We look for the pressure at which LiBr (rock salt) has a lattice parameter a of 5.190 Å, within 0.020 Å, using PET-OMAD-S calculations in UPET. Calculations are available only at the following settings: 0, 5, 10 and 15 GPa.

At 0 GPa, the result is 5.411 Å. So far the result is too high. It is known that pressure usually shortens the lattice parameters. The search therefore continues with 10 GPa and obtains 5.037 Å.

The linear estimate from the last two runs is about 5.9 GPa. We take 5 GPa, the nearest setting available, and obtain 5.185 Å. The search is complete, since the result now meets the target of 5.190 Å within the tolerance. It used three runs.